Calculations with PBEsol in Quantum ESPRESSO are used to find the biaxial strain in the (001) plane for which MgZn3O4 (I-42m) attains a density of 4.96 g/cm³, to within 0.01 g/cm³. The settings considered here are restricted to -1.5, 0, +1.5 and +3 %.

The search is begun at 0 %, where 5.00 g/cm³ is found. It is known that stretching a crystal usually lowers its density. With the current value too high, the calculation was therefore repeated at +1.5 %, which yielded 4.98 g/cm³. A linear estimate from the last two runs places the target near +3.0 %. The closest setting available is +3 %, and it yields 4.96 g/cm³. The target is thus reached within the tolerance, and the search was completed after three runs.